Among 10 films that contain lithium, the one with an ionisation energy of 6.449 eV is to be found, to within 0.100 eV. The candidates are calculated one at a time in VASP with PBE. Earlier calculations have provided the band gap of all candidates. They are collected in the following table.

| candidate | crystal structure | film | band gap (eV) |
|---|---|---|---|
| Na3LiI4(10-10) | R-3m | 6.5 Å | 1.9 |
| LiAlO2(001) | P4_12_12 | 9.4 Å | 3.8 |
| LiBC(11-20) | P6_3/mmc | 6.9 Å | 1.1 |
| Li2InCuP2(001) | – | 7 Å, Li at the surface | 0.7 |
| Cs2LiCl3(110) | Cmcm | 12.6 Å | 4.3 |
| LiH(001) | rock salt | 22.1 Å | 2.4 |
| LiPS3(110) | C2/m | 5.6 Å | 2.1 |
| CsLiBr2(100) | P4/nmm | 15.7 Å | 4.2 |
| Li4BrCl3(11-20) | R-3m | 9.3 Å | 4.6 |
| Li3Sb(0001) | P6_3/mmc | 12.5 Å | 0.9 |

For films that contain lithium, the band gap and the ionisation energy have mostly risen together in earlier results: a larger band gap went with a higher ionisation energy. The next candidate is chosen on this basis. The calculation is first made for Li2InCuP2(001), giving 3.434 eV. A larger band gap should bring the value up, so Cs2LiCl3(110) is chosen, with 4.3 eV. Its result is 5.566 eV. The value is too low. The next candidate is therefore Li4BrCl3(11-20), whose band gap of 4.6 eV is larger, and 6.353 eV is found for it. This result lies within the tolerance, and the search among the crystals is stopped here after three runs.